### Which of the films with (110) faces has the wanted electron affinity

I am looking for a crystal among 13 films with (110) faces whose electron affinity is 3.6 eV, within 0.1 eV. Each candidate is calculated in turn with TPSS in VASP. All structures had first been relaxed using r2SCAN.

Below, the candidates are listed with their band gap, taken from earlier calculations.

\begin{tabular}{lrrr}
\hline
candidate & crystal structure & film & band gap (eV) \\
\hline
SnO2(110) & rutile & 10.1 Å & 0.993 \\
GaAgSe2(110) & I-42d & 8.4 Å & 1.588 \\
ZnO(110) & zinc blende & 11.3 Å & 1.149 \\
ZnSe(110) & zinc blende & 8.0 Å & 2.124 \\
InN(110) & zinc blende & 8.9 Å & 0.467 \\
InSb(110) & zinc blende & 7.0 Å & 0.271 \\
ZnF2(110) & rutile & 6.8 Å & 3.655 \\
AlP(110) & zinc blende & 17.4 Å & 1.268 \\
H4BrN(110) & P-43m & 11.2 Å & 4.054 \\
Na2PtH6(110) & Fm-3m & 5.1 Å & 4.526 \\
NaI(110) & rock salt & 11.3 Å & 3.518 \\
LiInO2(110) & I4\_1/amd & 9.2 Å & 1.764 \\
Cd2TeSe(110) & Pmn2\_1 & 8.0 Å & 1.169 \\
\hline
\end{tabular}

Earlier results for films with (110) faces show that those with a larger band gap mostly have a smaller electron affinity. This guides the choice of the next candidate.

1. I start with AlP(110), which gives 4.5 eV.
2. The result is above the target. I turn to a crystal with a larger band gap, ZnSe(110) (2.124 eV), which gives 3.6 eV.

That matches the target of 3.6 eV, and the search stops after two runs.